This entry documents a search for the biaxial strain in the (0001) plane at which CsTlPb2F6 (R3) attains a mean nearest-neighbour distance of 2.524 Å (tolerance 0.001 Å), using PBE in CP2K. Results exist for the settings -1, -0.5, 0, +0.5 and +1 % only. Intermediate settings were not computed.

A first calculation at 0 % gives 2.520 Å. This is below the target. Since one run does not show which direction to take, a second run is made at -0.5 %, giving 2.524 Å. The result is close enough to 2.524 Å, so no further runs are needed. The search took two runs.